### Adjusting pressure to reach a specified lattice thermal conductivity at 300 K in MgO (rock salt)

The aim is to find the pressure at which MgO (rock salt) has a lattice thermal conductivity at 300 K of 63.17 W/(m K), within 0.70 W/(m K). Each run is a PET-MAD-S 1.6 calculation in UPET 0.3.1. Runs are possible at 0, 1.5, 3 and 4.5 GPa only.

Starting at 0 GPa gives 53.36 W/(m K).

The value from the first run, taken at a range limit, is under the target. The search continues on the one open side with 3 GPa, which gives 63.04 W/(m K).

This matches the target within tolerance. Two runs in total.